This search targets a formation energy of −3.195 eV/atom, within 0.070 eV/atom, among 12 crystals of space group P-3m1. Each candidate is calculated separately with SevenNet-l3i5 in SevenNet 0.13.0.

The table lists the mean nearest-neighbour distance for every candidate, taken from previous calculations.

| candidate | mean nearest-neighbour distance (Å) |
|---|---|
| LaAl2Ga2 | 2.718 |
| CoIr2Si6 | 2.362 |
| Hf2TiO6 | 2.129 |
| YSc2N3 | 2.311 |
| MnNiAs2 | 2.453 |
| CaAl2C2 | 2.188 |
| TiCrSb2 | 2.736 |
| MnNiP2 | 2.318 |
| NbAl | 2.815 |
| SrSn2Sb2 | 3.027 |
| CoPd | 2.522 |
| Al3CuPt | 2.486 |

Earlier results for crystals of space group P-3m1 show that a larger mean nearest-neighbour distance mostly goes with a higher formation energy, which guides the choice of candidates.

Starting with CoPd, we obtain a formation energy of 0.032 eV/atom. Too high: the next candidate needs a smaller mean nearest-neighbour distance. Hf2TiO6, at 2.129 Å, yields −3.220 eV/atom. After two runs, this crystal is identified as the one sought.